# Which biaxial strain in the (0001) plane brings the in-plane stress of SrCaO2 (R-3m) to its target value

Our aim was to locate the biaxial strain in the (0001) plane at which SrCaO2 (R-3m) has an in-plane stress of 4.21 GPa, allowing a deviation of 0.40 GPa, and we did this through a series of HSE06 calculations in VASP. Our runs are restricted to -2, -1, +1 and +2 %, which means any answer must come from among these points.

Our starting point was +1 %, where the calculation gave 2.04 GPa.

Since more stretching needs more tensile stress, and the value found so far was too low, the search shifted to +2 %, where the result was 4.08 GPa.

This lies within the tolerance, so the search ended here after two runs.